# Finding a crystal with a target elastic constant C13 among crystals of space group P-4m2

Goal: find, among 13 crystals of space group P-4m2, one with an elastic constant C13 of 36 GPa (±2 GPa). Each candidate is calculated in turn with r2SCAN in VASP 6.6.1.

Earlier calculations give the mean nearest-neighbour distance of each candidate:

| candidate | mean nearest-neighbour distance (Å) |
|---|---|
| InCuSe2 | 2.474 |
| Al2GaInP4 | 2.393 |
| In3AgP2Te2 | 2.653 |
| Al3CuAs2S2 | 2.357 |
| MgHgS2 | 2.479 |
| Al2GaInN4 | 1.940 |
| B2SbAs | 2.149 |
| SiPb3 | 2.809 |
| In3CuP2Te2 | 2.573 |
| TlCuO2 | 2.074 |
| AlGaIn2As4 | 2.515 |
| Si7C | 2.217 |
| In3AuP2Te2 | 2.635 |

The choice uses a trend from earlier results for crystals of space group P-4m2: where the mean nearest-neighbour distance is larger, the elastic constant C13 is mostly lower.

First candidate In3AuP2Te2, result 48 GPa.

Above the target. A larger mean nearest-neighbour distance is tried with SiPb3 (2.809 Å), which gives 31 GPa.

Fell short. Next, In3AgP2Te2, whose mean nearest-neighbour distance is smaller at 2.653 Å, gives 43 GPa.

Short answer: no hit. If the results so far and the search rule hold, the wanted crystal should have its mean nearest-neighbour distance between 2.653 Å and 2.809 Å, and the untried candidates all lie outside that range. Closest result: SiPb3 with 31 GPa.